Calculations with LDA in VASP 6.6.1 are carried out at several settings of biaxial strain in the (0001) plane in order to determine where the volume per atom of CdS (wurtzite) reaches 24.4 Å³, within 0.1 Å³. Runs can be carried out at 0, +1.5, +3 and +4.5 % only.

Starting at 0 %, the value obtained is 24.1 Å³. With the value too low, the relation that stretching a crystal usually gives it more volume determines the side on which to continue. The run at +3 % returns 24.8 Å³. A linear estimate based on the last two results places the target near +1.3 %. The run is made at the closest available setting, +1.5 %, and yields 24.4 Å³. This value agrees with the target of 24.4 Å³ within the tolerance, so no further run is required.

For reference, all runs described above are summarised below in chronological order.

| strain (%) | volume per atom (Å³) |
|---|---|
| 0 | 24.1 |
| 3 | 24.8 |
| 1.5 | 24.4 |